At which biaxial strain in the (110) plane does the mean nearest-neighbour distance of SrTiO3 (I4/mcm) reach 2.1096 Å, within 0.0008 Å? We answer this with calculations using r2SCAN in VASP 6.6.1. The available settings are -0.75, 0, +0.75 and +1.5 %. Values between them cannot be run.

Starting at 0 %, the calculation gives 2.1033 Å. At this point the result is too low. It is known that stretching a crystal usually moves its atoms apart. Applying this, the next setting is +0.75 %, and the run gives 2.1068 Å. A straight line through the last two runs reaches the target at about +1.35 %. The nearest available setting is +1.5 %, and it gives 2.1096 Å. No further runs are needed, because this value is within the tolerance. In total, the search took three runs.